**The minimum direct gap of LiTaO3 (R3c) as a function of biaxial strain in the (0001) plane**

Calculations with GLLB-SC, performed in GPAW, are used to determine the biaxial strain in the (0001) plane at which the minimum direct gap of LiTaO3 (R3c) equals 6.24 eV to within 0.01 eV. The crystal structures used in these calculations had previously been relaxed with PBE. Calculations are available only at the following settings: -2.4, -1.2, 0, +1.2 and +2.4 %.

The search begins at +2.4 %, where the result is 6.18 eV. The first run lay at the limit of the available settings, and its value is too low. Of the settings left, 0 % is taken next. The result is 6.29 eV. According to a linear estimate based on the last two runs, the target should be met at about +1.1 %. At +1.2 %, the nearest setting that can be used, the result is 6.24 eV. This value satisfies the tolerance, and the search therefore ends.